Here the task is to find, among 12 crystals that contain germanium, a crystal with a band gap of 1.259 eV, within 0.100 eV. The band gap is calculated in VASP with PBEsol+D3(BJ), candidate by candidate. The mean nearest-neighbour distance of every candidate is known from previous calculations and is collected in the following table.

| candidate | structure | mean nearest-neighbour distance (Å) |
|---|---|---|
| GeO2 | R32 | 1.7678 |
| GeO2 | fluorite | 2.0584 |
| MgGeAsP | I2_12_12_1 | 2.3982 |
| SiGe2C3 | P3m1 | 1.9216 |
| GePb3C2 | P3m1 | 2.3641 |
| GeO2 | P3_121 | 1.7495 |
| ZnGeN2 | P-6m2 | 1.8578 |
| SiGeO4 | Cmmm | 1.8035 |
| Ge2N2O | Imm2 | 1.8122 |
| BeGeAs2 | I-42d | 2.2686 |
| Ge7Pb | Pmm2 | 2.4773 |
| CdGeAs2 | I-42d | 2.4731 |

Previous results for crystals that contain germanium show mean nearest-neighbour distance and band gap mostly moving in opposite directions, those with a larger mean nearest-neighbour distance having a smaller band gap. This guides the selection. The calculation for the first candidate, GeO2 (fluorite), yields 0.000 eV. Since the value is too low, SiGeO4 is chosen next for its smaller mean nearest-neighbour distance of 1.8035 Å. It yields 3.000 eV. The last two results, joined by a straight line, point to a mean nearest-neighbour distance of about 1.9514 Å. The next candidate is SiGe2C3, whose mean nearest-neighbour distance of 1.9216 Å comes closest, and it gives 1.322 eV. It is thus the crystal that was looked for.